At which biaxial strain in the (0001) plane does the in-plane stress of Ge3C (P3m1) come to 3.51 GPa, within 0.30 GPa? Calculations with r2SCAN, carried out in VASP 6.6.1, are used to answer this. Runs are possible at -1.6, -0.8, +0.8 and +1.6 %, and at no intermediate or other setting.

The search begins at +0.8 %, where the result is 1.73 GPa.

The current value is too low. It is known that more stretching needs more tensile stress, so the search continues with +1.6 %, which yields 3.34 GPa.

This lies within the tolerance of the target value, and no further runs are needed.